Calculations with MACE-MPA-0 in MACE 0.3.16 are used to find, among 11 crystals of three elements, a crystal with a Debye temperature of 277.1 K, within 10.0 K. The candidates are treated one at a time. Earlier calculations provide the volume per atom for every candidate. These values are collected below.

| candidate | structure | volume per atom (Å³) |
|---|---|---|
| Hf3Nb2C5 | R-3m | 12.1 |
| CoCu2Ag | P6/mmm | 16.6 |
| ScAsO4 | I4_1/a | 10.8 |
| CaZrSb2 | R-3m | 28.3 |
| Co4NiSi10 | R-3m | 13.0 |
| IrRuSi2 | P2_1 | 13.1 |
| LiCo6B4 | P-6m2 | 8.8 |
| Mg2ZrO4 | spinel | 11.8 |
| AlInAs2 | R3m | 26.3 |
| Hf3NbO8 | Cmmm | 10.8 |
| CuSiO3 | R3c | 8.8 |

In selecting candidates, use is made of the observation, based on earlier results for crystals of three elements, that a larger volume per atom is mostly associated with a lower Debye temperature.

Starting with Mg2ZrO4, the calculated Debye temperature is 527.3 K. Since the result exceeds the target, the next candidate is chosen with a larger volume per atom. This is AlInAs2, with a volume per atom of 26.3 Å³, and its calculation yields 262.2 K. The result is below the target, which points to a crystal with a smaller volume per atom. For CoCu2Ag, with a volume per atom of 16.6 Å³, the value obtained is 283.0 K. This crystal is therefore the one that was sought, and the search ends after three runs.